The aim is to find the pressure at which the lattice parameter c of Ta2Nb3N5 (R-3m) reaches 37.815 Å, within 0.040 Å. This is determined by calculations with r2SCAN in VASP. Runs can be performed at 0, 5, 10 and 20 GPa, and at no other setting.

A first calculation at 0 GPa gives 38.213 Å.

It is known that pressure usually shortens the lattice parameters. As the value was too high, the search moved to 10 GPa, and the result was 37.827 Å. The deviation from the target is within the tolerance. The search therefore ends.